# Tuning the lattice parameter a of Al2InB3Sb6 (Cm) by share of Sb replaced by As

Target: a lattice parameter a of 6.93 Å for Al2InB3Sb6 (Cm), within 0.03 Å. Setting varied: share of Sb replaced by As. Method: r2SCAN in the unnamed code. The data set covers 0, 16.7, 50, 83.3 and 100 % and no other settings.

First run: at 0 %, 7.04 Å. At the end setting of the first run, the value was too high. So the search can only move one way. 50 % comes next, with a result of 6.76 Å. A linear estimate from the last two runs gives about 20 %. We run at the nearest setting, 16.7 %, and get 6.94 Å. This matches the target of 6.93 Å within the tolerance. The search stops after three runs.

All runs from this search are listed below in the order they were made.

```
share replaced (%)	a (Å)
0	7.04
50	6.76
16.7	6.94
```